This search runs through 11 crystals of space group R3, one optB86b-vdW calculation in VASP at a time, until a minimum direct gap of 3.0 eV, within 0.1 eV, turns up. Before these calculations, PBE relaxes the crystal structures. For each candidate, the table lists the mean atomic mass, which is known beforehand.

| candidate | mean atomic mass (u) |
|---|---|
| Li2HfWSe6 | 85.0 |
| HfZn2SiO6 | 43.3 |
| Li2HfWO6 | 47.2 |
| AlGa3O6 | 33.2 |
| Li2HfWS6 | 56.9 |
| HfZn2PbO6 | 61.2 |
| Li2TaNbS6 | 48.0 |
| Na2Nb2Se3O3 | 51.7 |
| HfZn2GeO6 | 47.8 |
| LaSc2GaO6 | 39.5 |
| ScIn3O6 | 48.5 |

The search draws on a trend in earlier results for crystals of space group R3. Those with a higher mean atomic mass mostly show a smaller minimum direct gap. The search starts with HfZn2SiO6. Its minimum direct gap is 3.3 eV. Since the value lies above the target, we choose Li2HfWO6 for its higher mean atomic mass, 47.2 u. Its result is 3.0 eV. This crystal fits the target, and the search finishes after two runs.